Which of 14 crystals that contain tin has a minimum direct gap of 3.80 eV, within 0.10 eV? To answer this, we calculated the minimum direct gap of the candidates one at a time, with r2SCAN in GPAW. For each candidate we already had the mean atomic mass, as shown in the following table.

\begin{tabular}{lrr}
\hline
candidate & structure & mean atomic mass (u) \\
\hline
CdSnS2 & P-4m2 & 73.8 \\
HfSnS3O & Cm & 68.2 \\
WSnO4 & P2\_13 & 61.1 \\
Mg4TiSnO8 & F-43m & 28.0 \\
CdSnO3 & Cm & 55.8 \\
Hf2Sn2TeS7 & Cm & 78.9 \\
TiSn3Se8 & R-3m & 86.3 \\
CdCu2SnO4 & C2/m & 52.8 \\
Ge4SnTe5 & Cm & 104.7 \\
Zn2SnO4 & Pbam & 44.8 \\
Sr2TiSnO6 & I4/m & 43.8 \\
Hf3SnO8 & Cmmm & 65.2 \\
Hf4GeSn3 & P-43m & 142.8 \\
GaSnCl5 & Immm & 52.2 \\
\hline
\end{tabular}

For crystals that contain tin, previous results indicate that the minimum direct gap tends to be smaller where the mean atomic mass is higher, and the choice of the next candidate followed this trend.

The search opened with Sr2TiSnO6, which gave 3.60 eV.

The result was too low. We therefore chose a candidate with a lower mean atomic mass, Mg4TiSnO8 with 28.0 u, and obtained 3.76 eV.

With this result the sought crystal had been found, and no further candidates were examined.